We determine the strain along [010] under uniaxial stress at which the density of Cr3AlB4 (Pmmm) reaches 5.424 g/cm³ to within 0.007 g/cm³, using PBEsol calculations performed with VASP. Runs could be performed exclusively at -1.5, 0, +1.5 and +3 %, and no intermediate settings were considered.

A first calculation is made at 0 %, giving 5.516 g/cm³. The value obtained so far is too high. Since stretching a crystal usually lowers its density, the next run used +3 %, which gave 5.424 g/cm³. The result agrees with the target of 5.424 g/cm³ within the tolerance, which concludes the search.